Screening crystals that contain strontium for a target volume per atom

Among 11 crystals that contain strontium, we look for one whose volume per atom is 19.69 Å³, give or take 0.50 Å³, using r2SCAN in the unnamed code to calculate one candidate after another.

What is known in advance is the mean atomic mass of each candidate, given in the following table.

```
candidate    structure  mean atomic mass (u)
SrCd2Si2         P-3m1                 73.72
SrTi2GeO6       P4/mmm                 35.20
Sr3GaO           Pm-3m                 69.72
SrSn2PbO6        Fm-3m                 62.82
SrNb2PbO6       P4/mmm                 57.66
Ba4SrZr5O15       Cmmm                 53.32
SrMnSeO6          P312                 35.28
SrVNiAs2         I-4m2                 69.42
SrCa2F6          P-3m1                 31.31
Ba2SrCaO8         Immm                 44.20
BaSrZrTiO6       F-43m                 46.00
```

A pattern from earlier results for crystals that contain strontium helps here: those whose mean atomic mass is higher mostly have a volume per atom that is larger.

First up is SrMnSeO6, which gives 12.52 Å³.

That is too low, so the next candidate should have a higher mean atomic mass: SrNb2PbO6, at 57.66 u. It gives 13.27 Å³.

The result lies below the target. We move to a crystal with a higher mean atomic mass, SrCd2Si2 (73.72 u), and get 25.36 Å³.

If the last two results are joined by a straight line, the target falls at a mean atomic mass of roughly 66.19 u. Of the remaining crystals, SrVNiAs2 (69.42 u) is nearest, and it yields 19.76 Å³.

That is close enough to the target to end the search, after four runs, with this crystal.